## Screening crystals that contain gold for a specified minimum direct gap

The search covers 14 crystals that contain gold, of which one with a minimum direct gap of 0.89 eV, to within 0.05 eV, is required. Each candidate is calculated individually with PBE in CP2K 2026.2.

Earlier calculations provide the mean nearest-neighbour distance for every candidate, as given in the following table.

```
candidate       structure  mean nearest-neighbour distance (Å)
Au2SiS3                Cc                                 2.22
ScAuGe       half-Heusler                                 2.72
RbAuBr3              C2/m                                 2.71
CsAu3PCl             P3m1                                 2.59
CsAu3SbCl            P3m1                                 2.79
ScAuO3               C2/c                                 2.04
Au2AsPO8               C2                                 1.70
CsAu3O2             P-3m1                                 2.36
AuAsP2O7               C2                                 1.65
Al2Au2TeSe3            C2                                 2.49
AlAuSeS                Cc                                 2.35
CsAuBr3              C2/m                                 2.80
RbAu3O2             P-3m1                                 2.35
Na3AuO              Pm-3m                                 2.50
```

Previous results for crystals that contain gold indicate that the minimum direct gap is mostly smaller where the mean nearest-neighbour distance is larger. This relation informs the selection.

The search begins with AlAuSeS, whose minimum direct gap is calculated to be 1.91 eV. Since the value exceeds the target, the next candidate should have a larger mean nearest-neighbour distance. The choice falls on CsAu3SbCl (2.79 Å), which gives 0.89 eV. With this value, the crystal meets the target of 0.89 eV and the search is complete after two runs.